At which biaxial strain in the (001) plane does the minimum direct gap of SiGeO4 (Cmmm) reach 4.816 eV, within 0.030 eV? This is answered with HSE03 calculations in VASP 6.6.1. Geometry relaxation was done separately, with PBEsol. The available settings are limited to -2, -1, 0, +1 and +2 %.

At −2 % the result is 4.993 eV. Run one sat at the edge of the available settings and came out too high. With one side left to search, −1 % is next. Result: 4.831 eV. This meets the target of 4.816 eV within tolerance, so no further runs are needed.